The question addressed is which of 11 crystals of three elements has an effective hole mass of 0.16 mₑ, within 0.04 mₑ. The effective hole mass is calculated one candidate at a time with PW91 in GPAW. Before the values were calculated, the structures were relaxed with r2SCAN. Below, the candidates are listed together with their minimum direct gap, known from earlier calculations.

| candidate | minimum direct gap (eV) |
|---|---|
| Zn2TeSe (P3m1) | 0.523 |
| HfSiC2 (P3m1) | 1.373 |
| Cd4Te3Se (P3m1) | 0.332 |
| ScAlN2 (Cm) | 2.653 |
| MgGeN2 (Pna2_1) | 2.879 |
| MgGeAs2 (Pna2_1) | 0.740 |
| ZrSiC2 (P3m1) | 0.895 |
| Zn2SeS (P3m1) | 1.423 |
| ScInO3 (R32) | 3.170 |
| ZnSiN2 (P3m1) | 0.753 |
| CdSnO2 (P2_1/m) | 1.080 |

The selection is guided by a trend seen in earlier results for crystals of three elements: where the minimum direct gap is larger, the effective hole mass is mostly larger as well.

A first calculation was made for MgGeN2, giving 0.57 mₑ. Since the result was too high, HfSiC2 was chosen next for its smaller minimum direct gap of 1.373 eV. A value of 0.94 mₑ was obtained. The result for HfSiC2 moved away from the target, against the rule of thumb, so the minimum direct gap is evidently not all that counts. The search was continued. Since the result was too high, Zn2TeSe was chosen next for its smaller minimum direct gap of 0.523 eV. A value of 0.22 mₑ was obtained. According to a straight line through the last two results, a minimum direct gap of about 0.452 eV is needed. The nearest remaining candidate, Cd4Te3Se (0.332 eV), gave 0.14 mₑ. This crystal is therefore taken to be the one sought, and the search is concluded after four runs.